# Identification of a crystal with a specified formation energy among crystals that contain cadmium

A crystal with a formation energy of −0.689 eV/atom, within a tolerance of 0.070 eV/atom, is sought among 14 crystals that contain cadmium. Calculations are performed one crystal at a time, with SevenNet-0+D3(BJ) in SevenNet.

For guidance, the mean atomic mass of every candidate, known in advance, is tabulated below.

```
candidate             mean atomic mass (u)
CdS (wurtzite)                        72.2
Cd4Si3GeN8 (P1)                       44.9
MgCdHg2Te4 (Pc)                      131.0
AlInCdO4 (R3m)                        45.5
MgZn4CdO6 (C2)                        41.2
CdTe (wurtzite)                      120.0
CdSe (wurtzite)                       95.7
HgCdTe2 (P3m1)                       142.1
Cd4TeSeS2 (P3m1)                      90.0
Mg2Cd3O5 (R3m)                        46.6
MgCdCl4 (C2/m)                        46.4
MgZn2CdTe2Se2 (Cmm2)                  85.1
CdHgTeS (P3m1)                       118.2
HfCd2SnO6 (C2/m)                      61.8
```

Earlier results for crystals that contain cadmium show that those with a higher mean atomic mass mostly have a higher formation energy. This is used to guide the choice of candidates. The search begins with CdHgTeS, giving −0.282 eV/atom. To bring the value down, the search moved to a lower mean atomic mass: CdSe, with 95.7 u, gave −0.568 eV/atom. A straight line through the last two results put the target at a mean atomic mass of about 86.2 u. Of the remaining candidates, MgZn2CdTe2Se2 came nearest (85.1 u) and gave −0.624 eV/atom. With this result inside the tolerance, the search among the crystals was concluded after three runs.